# Finding the biaxial strain in the (10-10) plane that gives TeO3 (R-3c) its wanted mean nearest-neighbour distance

At which biaxial strain in the (10-10) plane does the mean nearest-neighbour distance of TeO3 (R-3c) reach 1.927 Å, within 0.001 Å? Calculations with LDA in VASP 6.6.1 answer this. The available runs use -1.6, -0.8, 0, +0.8 and +1.6 %, and nothing lies in between.

The search begins at 0 %, which gives 1.922 Å. So far the value is too low. We know that stretching a crystal usually moves its atoms apart. This points to +0.8 % as the next setting, and it yields 1.925 Å.

A straight line through the last two runs reaches the target at about +1.33 %. The nearest available setting is +1.6 %, and it gives 1.927 Å. With this value inside the tolerance, no further run is needed.